Tuning the density of BaSrTi2O6 (Fm-3m) by biaxial strain in the (111) plane

I ask at which biaxial strain in the (111) plane the density of BaSrTi2O6 (Fm-3m) reaches 5.617 g/cm³, within 0.010 g/cm³, and answer it with rigid-ion Morse calculations in LAMMPS. The available settings are limited to -1.5, -0.75, 0, +0.75 and +1.5 %. No other settings can be run.

At 0 % the result is 5.552 g/cm³. Because stretching a crystal usually lowers its density, a value that is too low tells me which side to search. I choose −1.5 % and obtain 5.681 g/cm³.

A straight line through the last two runs reaches the target at about −0.76 %. The nearest setting available is −0.75 %, which gives 5.616 g/cm³. This meets the target of 5.617 g/cm³ within the tolerance, so no further run is needed.